## Tuning Mg2Ge (antifluorite) to a target longitudinal speed of sound by way of the pressure

Goal: find the pressure at which the longitudinal speed of sound of Mg2Ge (antifluorite) reaches 6.275 km/s, within 0.020 km/s. Calculations with PBE in VASP 6.6.1 answer this. Possible settings: 0, 1.5, 3 and 4.5 GPa only.

Starting at 0 GPa: 5.934 km/s. The first run used an extreme setting and gave a value that is too low, so only settings on one side remain. Next is 1.5 GPa, which gives 6.113 km/s.

The last two runs give a linear estimate of about 2.9 GPa. Nearest available: 3 GPa, with 6.277 km/s. The search ends with this run, as the result lies within the tolerance.

The runs, in the sequence they were carried out:

| pressure (GPa) | longitudinal speed of sound (km/s) |
|---|---|
| 0 | 5.934 |
| 1.5 | 6.113 |
| 3 | 6.277 |